### Search over strain along [001] under uniaxial stress for a chosen volume per atom of Cs2MnS2 (Ibam)

Search over strain along [001] under uniaxial stress for Cs2MnS2 (Ibam): the volume per atom should come to 31.575 Å³ within 0.020 Å³. Calculations: PBEsol, VASP. The available settings are -1.5, -0.75, 0, +0.75 and +1.5 %, and no runs can be made at other values.

Initial setting 0 % gives 31.691 Å³. The last result is too high, and stretching a crystal usually gives it more volume. The next run therefore uses -0.75 % and gives 31.583 Å³. This meets the target within the tolerance, and no further runs are needed.